The biaxial strain in the (0001) plane is sought at which the volume per atom of YScGaN3 (P3m1) comes to 11.994 Å³, to within 0.030 Å³. Runs use PBE with VASP. The answer is limited to the computed settings, which are -3, -2, -1 and 0 %.

First run: -2 %, giving 11.626 Å³. The value so far is too low. Since stretching a crystal usually gives it more volume, the next run uses 0 %, which gives 11.989 Å³. This satisfies the tolerance. No more settings are tried.